# Locating the biaxial strain in the (0001) plane at which VPt4Ge (P-6m2) attains a prescribed strain normal to the plane

The question here is at which biaxial strain in the (0001) plane the strain normal to the plane of VPt4Ge (P-6m2) reaches 1.3 %, within 0.2 %, and calculations with r2SCAN in VASP are used to answer it. Runs are possible at no settings other than -2.4, -1.2, +1.2 and +2.4 %, so the question can be answered only to within the spacing of this set.

The search opens with a run at +2.4 %, which gives -2.0 %. It is known that a crystal that is stretched in a plane usually gets thinner across it. With the current value too low, this fixes the side on which the search must continue, and the run with -1.2 % returned 1.2 %. That is close enough to 1.3 %, so no further run is needed.